My goal was a maximum zone-centre vibration frequency of 258.44 cm⁻¹ for MgTe (R3m), within 3.00 cm⁻¹, by adjusting the share of Mg replaced by Cd. I did the calculations in the unnamed plane-wave code at the HSE06 level. I can't choose the setting freely. The runs can be done at 0, 16.7, 66.7, 83.3 and 100 % and at no other values.

I began with 0 %, which gave 278.49 cm⁻¹. The value from my first run was too high, and that run had used the last setting available in that direction. That left one side only, so I tried 66.7 % and got 257.27 cm⁻¹.

This is close enough to 258.44 cm⁻¹, and the search ended with that run. Exactly 258.44 cm⁻¹ should be reached near 63.0 %, interpolating between the results.